### Finding a crystal with a given heat capacity at 300 K among crystals with the antifluorite structure

Which of 12 crystals with the antifluorite structure has a heat capacity at 300 K of 24.1 J/(K·mol of atoms), within 0.3 J/(K·mol of atoms)? The heat capacity at 300 K is calculated for one candidate at a time with PBE in VASP 6.6.1.

Each candidate's volume per atom is already available from earlier calculations, as shown here.

| candidate | volume per atom (Å³) |
|---|---|
| Al2Au | 18.530 |
| Na2O | 14.589 |
| Na2S | 23.512 |
| Mg2Ge | 21.987 |
| Ru2P | 14.199 |
| Ir2P | 14.555 |
| Al2Pt | 17.503 |
| Be2C | 6.771 |
| Al2Cu | 16.142 |
| Li2S | 15.532 |
| Be2B | 7.956 |
| Li2O | 8.250 |

Earlier calculations on crystals with the antifluorite structure show volumes per atom and heat capacities at 300 K rising mostly together: a larger volume per atom tends to come with a higher heat capacity at 300 K. The search relies on this. The first candidate is Li2O, with a heat capacity at 300 K of 18.1 J/(K·mol of atoms). The value is too low. Moving to a larger volume per atom, we take Al2Cu, whose volume per atom is 16.142 Å³, and obtain 23.2 J/(K·mol of atoms). By a linear estimate, the target corresponds to a volume per atom of about 17.535 Å³. The next candidate is Al2Pt, nearest at 17.503 Å³, which gives 23.4 J/(K·mol of atoms). Drawing a straight line through the last two points gives a volume per atom of about 22.267 Å³ for the target. Mg2Ge, with 21.987 Å³, is the nearest remaining candidate and gives 23.7 J/(K·mol of atoms). This is too low, so the next candidate has a larger volume per atom: Na2S, at 23.512 Å³. It gives 24.3 J/(K·mol of atoms). This crystal is the match, and the search concludes.